The search covers 15 sheets that contain sulfur for an electron affinity of 3.60 eV, within 0.07 eV. Each candidate is run separately with r2SCAN+rVV10 in VASP 6.6.1.

Earlier calculations already provide the band gaps of the candidates, shown here:

| candidate | form | band gap (eV) |
|---|---|---|
| Bi4Sb2Te8S | 2 layers | 0.681 |
| Bi2S3 | 2 layers | 1.104 |
| ZrSnS4 | 2 layers | 0.561 |
| Mo2SeS3 | 2 layers | 1.367 |
| MgSnP2S6 | single layer | 2.128 |
| Ge2Sb2S5 | turned 180°, S over a deeper S | 0.637 |
| Sb4Se3S3 | single layer | 0.784 |
| MnPS3 | single layer | 0.870 |
| GeSnSeS | 2 layers | 1.098 |
| Bi2Se2S | single layer | 1.225 |
| WS2 | 3 layers | 1.392 |
| HfTiSe2S2 | 2 layers | 0.363 |
| Sn3Se3S | 2 layers | 0.303 |
| PtSnSe2S2 | 3 layers | 1.183 |
| GeS | 4 layers | 1.423 |

The choice is guided by earlier results for sheets that contain sulfur: a larger band gap has mostly come with a smaller electron affinity.

Starting with HfTiSe2S2, the calculated electron affinity is 5.53 eV. This is too high. The next candidate should have a larger band gap. GeS, at 1.423 eV, gives 3.57 eV. This is the crystal that was wanted, and the search ends.